Target: an in-plane stress of 1.624 GPa for ZnCu2GeSe4 (I-42m), within 0.200 GPa. Calculations with HISS in the unnamed plane-wave code search over biaxial strain in the (001) plane. Runs can be made at -2, -1, +1 and +2 % and at no other settings.

Starting at -1 % gives -0.921 GPa. It is known that more stretching needs more tensile stress. With the current value too low, the next setting is +2 %, giving 1.687 GPa. That meets the target of 1.624 GPa within tolerance. The search stops here, after two runs. Interpolating between runs puts exactly 1.624 GPa at about +1.93 %.